To locate the pressure that brings the mean nearest-neighbour distance of Cu2AsCl (P-6m2) to 2.2953 Å (tolerance 0.0020 Å), we carried out a series of PBE+D3(BJ) calculations with VASP 6.6.1. Calculations are available only at the following settings: 0, 2, 4, 6 and 8 GPa.

At 0 GPa, the calculation gives 2.3109 Å.

Because pressure usually brings the atoms closer together, a value that is too high indicates on which side the target lies. The next run was therefore made at 2 GPa and yielded 2.2967 Å.

This agrees with the target of 2.2953 Å within the tolerance, and the search ends after two runs.